Among 11 films that contain selenium, one with an electron affinity of 4.7 eV, within 0.1 eV, is sought. Each candidate gets its own PBE+D3(BJ) calculation in VASP 6.6.1. Relaxation was done separately, with PBEsol, ahead of these calculations. The candidates, with band gap as known from earlier calculations:

```
candidate          crystal structure    film  band gap (eV)
Cd5TeSeS3(11-20)                 R3m   8.5 Å          1.468
ZnHg2Te2Se(100)                 Imm2   4.4 Å          1.253
TlCuSe2(110)                   I-42d   8.3 Å          0.199
Zn3BeSeS3(11-20)                P3m1   5.6 Å          2.683
NaLiAl2Se4(110)               C222_1  13.2 Å          2.445
Zn3Hg2SeS4(11-20)                R3m   7.9 Å          1.645
CdSe(110)                zinc blende   6.5 Å          1.516
Zn3SeS2(11-20)                  P3m1   7.7 Å          2.331
Zn2SeS(11-20)                    R3m   5.8 Å          2.179
ZnSe(10-10)                 wurtzite  13.8 Å          1.682
InAgSe2(100)                  P4/nmm   7.9 Å          0.159
```

In films that contain selenium, band gap is a useful guide, since earlier results mostly pair a larger band gap with a smaller electron affinity.

1. The first candidate is Zn3BeSeS3(11-20). Its electron affinity comes out as 3.4 eV.
2. That is below the target, so the next candidate should have a smaller band gap: TlCuSe2(110), whose band gap is 0.199 eV. It gives 4.7 eV.

Close enough to 4.7 eV, so this crystal is the one looked for.